## Finding the thickness of a film with (001) faces that gives LiScO2 (P4_12_12) a target band gap

At which thickness of a film with (001) faces does the band gap of LiScO2 (P4_12_12) reach 4.584 eV, within 0.007 eV? Calculations with HSE06 in Quantum ESPRESSO 7.5 answer this. A relaxation with r2SCAN preceded these calculations and fixed the structures. Calculations are available only at the following settings: 4.9, 6.6, 8.2 and 9.9 Å.

At 4.9 Å, the result is 4.297 eV. The opening run took the outermost setting and fell short of the target. This leaves a single direction open. Moving to 6.6 Å gives 4.511 eV.

Continuing in the same direction, the run at 9.9 Å yields 4.599 eV. With the target between the values at 6.6 Å and 9.9 Å, the setting 8.2 Å is tried. It yields 4.581 eV. This lies within the tolerance of the target, so the search ends after four runs.